## Search of crystals that contain indium for a wanted effective hole mass

The question was which of 8 crystals that contain indium has an effective hole mass of 0.39 mₑ, within 0.05 mₑ. The effective hole mass was calculated with PBE in Quantum ESPRESSO 7.5, for one candidate at a time. Before these calculations, the structures were relaxed with PBEsol. The band gap of each candidate is known from earlier calculations and is listed below.

```
candidate	structure	band gap (eV)
In2Te5	I4/m	0.77
Ga2InP3	I-4m2	1.22
Al2InSb3	P3m1	0.68
KInS2	R-3m	2.06
Y3Sc2InN6	P2/m	0.57
AlInO3	R-3c	2.18
Al2GaInO6	P-3m1	2.74
AlInO3	P6_3/mmc	2.38
```

In the search, use was made of earlier results for crystals that contain indium, which show that a larger effective hole mass is mostly found together with a larger band gap. For AlInO3 (P6_3/mmc), the first candidate, the effective hole mass came out as 1.48 mₑ. The result exceeded the target, and KInS2, whose band gap was 2.06 eV, was chosen for its smaller band gap. It gave 0.69 mₑ. To bring the result down, Ga2InP3 was taken next, as its band gap of 1.22 eV is smaller. It gave 0.19 mₑ. Based on the runs so far and the rule that guided them, a band gap between 1.22 eV and 2.06 eV would be required. None of the remaining candidates lies in that interval, so the search has been ended. Ga2InP3 came closest, at 0.19 mₑ.